### Crystals of space group Pm screened for a target band gap

This search covers 14 crystals of space group Pm. The goal is a band gap of 1.1 eV, within 0.2 eV. Candidates are calculated one at a time with HSE06@PBE in GPAW. The atomic positions and cells had already been relaxed with PBE.

We already have the mean atomic mass of each candidate. The table shows these values.

```
candidate     mean atomic mass (u)
Al2AsP                        40.0
Si5GeN8                       23.2
Zn3PbTe2Se2                  102.1
Ga3AlN4                       36.5
MgSnO2                        43.8
GaInB2N4                      32.8
SrCaHf2O4F4                   52.1
Cs3KAg2Sb2                   112.1
Cs3KAg2Bi2                   133.9
TaSbO5                        54.7
Zn2CdSnO4                     53.2
Al4GaInN6                     31.4
BaCa7Zn4S12                   44.3
Al5GaSb3As2P                  62.6
```

The choice is guided by earlier results for crystals of space group Pm. In those, the mean atomic mass and the band gap mostly move in opposite directions. A higher mean atomic mass therefore points to a smaller band gap.

1. First comes BaCa7Zn4S12. The calculated band gap is 3.5 eV.
2. Too high. We move to a higher mean atomic mass and choose Zn3PbTe2Se2 (102.1 u). The result is 1.4 eV.
3. By a straight line through the last two results, we need a mean atomic mass of about 110.4 u. Cs3KAg2Sb2 has 112.1 u, the nearest value left. Its result is 1.6 eV.
4. The value for Cs3KAg2Sb2 is further from the target than before. The mean atomic mass alone does not decide the outcome. We keep searching. We are above the target. Next is Cs3KAg2Bi2, with a higher mean atomic mass of 133.9 u. Its result is 1.2 eV.

The tolerance is met. We have found the crystal we were looking for.